# Screening crystals of three elements by c-axis Drude plasma energy

The task is to find, among 13 crystals of three elements, one with a c-axis Drude plasma energy of 4.212 eV within 0.200 eV. Candidates are calculated one after another using r2SCAN in the unnamed code.

From previous calculations we already know the Fermi velocity of each candidate. These values are collected in the following table.

| candidate | mean Fermi velocity (×10⁵ m/s) |
|---|---|
| NbAlC (R3m) | 5.93 |
| TiAl2Ni (P4/mmm) | 4.17 |
| HfTaCu2 (P-6m2) | 3.05 |
| AlGaRu2 (P4/mmm) | 4.63 |
| TaRuGe (P-6m2) | 6.20 |
| Sc2TeSe (R-3m) | 3.29 |
| Ta2AgRu (I4/mmm) | 5.09 |
| AlCu2Ag (P-6m2) | 9.54 |
| TiWGe2 (P4mm) | 5.23 |
| ZrAlC2 (R-3m) | 4.52 |
| Ta2AlRu (I4/mmm) | 4.06 |
| HfTiN2 (R-3m) | 6.46 |
| La2CuAu (P4/mmm) | 4.60 |

Among crystals of three elements, a higher Fermi velocity has mostly gone with a higher c-axis Drude plasma energy in earlier results. This helps us decide which candidate to try.

Our first candidate, Ta2AgRu, gives 5.433 eV. This is too high, so the next candidate should have a lower Fermi velocity: TiAl2Ni, with 4.17 ×10⁵ m/s. It gives 4.605 eV. The last two results, joined by a straight line, point to a Fermi velocity near 3.73 ×10⁵ m/s. We therefore try Ta2AlRu (4.06 ×10⁵ m/s), the nearest remaining candidate, and obtain 5.715 eV. Against expectation, the result for Ta2AlRu is further from the target. This shows that the Fermi velocity alone does not determine the outcome. We continue the search. To bring the value down, we pick a crystal with a lower Fermi velocity: HfTaCu2, at 3.05 ×10⁵ m/s. This gives 4.301 eV. This crystal meets the requirement, so no further candidates need to be checked.